The aim is to find, among 14 crystals that contain tantalum, one with a formation energy of -1.325 eV/atom, within a tolerance of 0.100 eV/atom. The calculations use PBEsol in SIESTA and are done one candidate at a time.

Earlier calculations give the mean nearest-neighbour distance for every candidate, as shown in the following table.

```
candidate   structure  mean nearest-neighbour distance (Å)
Sr2TaAlTe6       C2/m                                2.861
Sr2ZrTaO6      P4/mmm                                2.189
TaNb5C5            Cm                                2.142
HfTaC2          P-3m1                                2.287
Ba2TaBiO6         R-3                                2.168
Sr2TaAlO6      P4/mmm                                2.085
Na3TaNb2O9         Cm                                2.043
TaGa             Cmmm                                2.745
TaSi2            Fddd                                2.544
TaN         rock salt                                2.192
TiTaNbAl5      P4/mmm                                2.784
TiTa2Al9         C2/m                                2.697
Ta2VN3            P-6                                2.046
TaAlPb2O6      P4/mmm                                2.091
```

Earlier results for crystals that contain tantalum show that those with a larger mean nearest-neighbour distance mostly have a higher formation energy. This guides the choice of the next candidate. Starting with Ba2TaBiO6, we obtain -2.703 eV/atom. Too low. Moving to a larger mean nearest-neighbour distance, the search takes TaSi2, at 2.544 Å, which returns -0.559 eV/atom. Since the result exceeds the target, the next choice is HfTaC2, whose mean nearest-neighbour distance of 2.287 Å is smaller. It yields -0.450 eV/atom. With HfTaC2 the value moved the wrong way, despite its mean nearest-neighbour distance. Other factors matter too, and the search goes on. Since the result exceeds the target, the next choice is Sr2ZrTaO6, whose mean nearest-neighbour distance of 2.189 Å is smaller. It yields -3.293 eV/atom. The last two results, joined by a straight line, suggest a mean nearest-neighbour distance of about 2.257 Å. Among those left, TaN (2.192 Å) is closest. The result is -1.276 eV/atom. This is the crystal we were looking for, and the search ends here.